The question was which of these 11 crystals that contain sulfur has a maximum zone-centre phonon frequency without LO shift of 355.7 cm⁻¹, give or take 10.0 cm⁻¹. I ran the candidates one by one with vdW-DF-C09 in SIESTA.

For guidance I used the mean atomic mass, which is known for all of them:

```
candidate  structure  mean atomic mass (u)
CdPbSeS          R3m                   108
LiSbSO           R3m                    44
HfPtS4          P2/m                    84
Cs2HgS       Heusler                   125
Al3S4          Fd-3m                    30
TaSO            Cmmm                    76
TaS2        P6_3/mmc                    82
In2SeS         P-6m2                    85
TaS2       CdI2 type                    82
ZnS           P6_3mc                    49
WMo3S8          Pmm2                    61
```

The choice follows a trend seen for crystals that contain sulfur: where the mean atomic mass is higher, the maximum zone-centre phonon frequency without LO shift is mostly lower.

TaS2 (P6_3/mmc) came first, with a result of 399.9 cm⁻¹. The result was above the target. So I went to a higher mean atomic mass and chose In2SeS (85 u). That gave 280.7 cm⁻¹. The result was below the target. So I went to a lower mean atomic mass and chose HfPtS4 (84 u). That gave 350.8 cm⁻¹. This one fits, so I stopped here.